## Searching among films with (100) faces for a chosen electron affinity

Calculations with PBEsol in GPAW are used to identify which of 13 films with (100) faces reaches an electron affinity of 3.966 eV, within 0.100 eV. The candidates are treated one at a time. Previous calculations have established the mean nearest-neighbour distance of all the candidates, which are summarised in the table below.

| candidate | crystal structure | film | mean nearest-neighbour distance (Å) |
|---|---|---|---|
| Cd2TeSe(100) | Pmn2_1 | 4.5 Å | 2.6098 |
| Al5As4P(100) | Imm2 | 6.0 Å | 2.4109 |
| ZrSiGe2O8(100) | Cmmm | 9.3 Å | 1.8387 |
| Al2In3As5(100) | Imm2 | 8.4 Å | 2.5140 |
| KLaTiO4(100) | P4/nmm | 9.5 Å | 2.0996 |
| Cd5SeS4(100) | Imm2 | 8.3 Å | 2.4788 |
| Ga3SbAs2(100) | Imm2 | 6.2 Å | 2.4897 |
| Cs3I2Br(100) | Cmmm | 6.3 Å | 3.7119 |
| Rb2CdCl4(100) | I4/mmm | 5.2 Å | 2.7373 |
| LiCuS2(100) | Pnnm | 8.8 Å | 2.2863 |
| Ag2S(100) | Cmcm | 9.3 Å | 2.4151 |
| CdPbSe2(100) | Pmn2_1 | 8.1 Å | 2.6470 |
| NaAlSi(100) | – | 8 Å, Al at the surface | 2.6890 |

In films with (100) faces, as earlier calculations show, a larger mean nearest-neighbour distance mostly coincides with a smaller electron affinity. The search takes this tendency as its guide. Beginning with Al5As4P(100), the electron affinity is found to be 5.174 eV. Too high, then. Moving to a larger mean nearest-neighbour distance leads to Rb2CdCl4(100) (2.7373 Å), for which the calculation returns 2.832 eV. Linear estimation gives a mean nearest-neighbour distance of about 2.5793 Å for the target. Among the candidates left, Cd2TeSe(100) lies nearest at 2.6098 Å, and its result is 3.602 eV. A linear estimate from the last two results gives a mean nearest-neighbour distance of about 2.5495 Å. Al2In3As5(100) is nearest among those left. Its mean nearest-neighbour distance is 2.5140 Å, and it gives 4.024 eV. This crystal fulfils the requirement, and no further candidates need to be examined.